VSi2 (Fddd): finding the biaxial strain in the (100) plane that gives the wanted density

At what biaxial strain in the (100) plane does the density of VSi2 (Fddd) reach 4.707 g/cm³, within 0.004 g/cm³? We answer this with SevenNet-l3i5 calculations in SevenNet. The calculations can be done at -1.5, -1, -0.5 and 0 %. No other settings are available.

Our first setting is 0 %. It gives 4.652 g/cm³.
The last value was too low. Since stretching a crystal usually lowers its density, the right move is toward −1 %. The result there is 4.707 g/cm³.
At −1 %, the value is 4.707 g/cm³. That meets the target of 4.707 g/cm³. It took two runs.